# A target maximum zone-centre phonon frequency without LO shift among crystals of the CsCl type

We have 13 crystals of the CsCl type. We want one with a maximum zone-centre phonon frequency without LO shift of 148.94 cm⁻¹, give or take 7.00 cm⁻¹. Each candidate is calculated in turn with PET-OMAD-S in UPET. The mean atomic mass is available for all candidates:

| candidate | mean atomic mass (u) |
|---|---|
| ScZn | 55.17 |
| IrPb | 199.71 |
| LaCd | 125.66 |
| AlIr | 109.60 |
| YIr | 140.56 |
| CaTl | 122.23 |
| HfW | 181.17 |
| MgTl | 114.34 |
| SrTl | 146.00 |
| NbMo | 94.43 |
| CuPd | 84.98 |
| YAu | 142.94 |
| TiMo | 71.91 |

For crystals of the CsCl type, mean atomic mass and maximum zone-centre phonon frequency without LO shift tend to move in opposite directions. A higher mean atomic mass mostly means a lower maximum zone-centre phonon frequency without LO shift. This trend steers the search.

1. We calculate CaTl first. Its maximum zone-centre phonon frequency without LO shift is 131.67 cm⁻¹.
2. We are below the target. We pick a crystal with a lower mean atomic mass. That is MgTl, with 114.34 u, and it gives 150.54 cm⁻¹.

That crystal meets the target of 148.94 cm⁻¹. The search ends after two runs.